### Matching a required band gap within a set of crystals of two elements

Among 8 crystals of two elements, I look for a band gap of 1.3 eV within 0.2 eV. Each candidate is calculated in turn with mTASK in VASP. The geometries come from an earlier relaxation with HSE06, not from the method used for the properties. The mean atomic mass is already known for every candidate and is listed below.

| candidate | mean atomic mass (u) |
|---|---|
| SiSn (P6_3mc) | 73.4 |
| SiGe (P6_3mc) | 50.4 |
| ZnO (wurtzite) | 40.7 |
| MgC2 (P4_2/mnm) | 16.1 |
| Mg2C3 (Pnnm) | 16.9 |
| KO (P4_2/mnm) | 27.5 |
| GeTe (R3m) | 100.1 |
| MgF2 (rutile) | 20.8 |

Among crystals of two elements, a higher mean atomic mass has mostly gone with a smaller band gap in earlier results, and I rely on this to choose among the candidates.

1. A first calculation for GeTe yields 0.7 eV.
2. With the result below the target, I move to SiSn, whose mean atomic mass of 73.4 u is lower. The calculation gives 1.2 eV.

This crystal matches the target of 1.3 eV within the tolerance, so it is the one I was looking for. The search took two runs.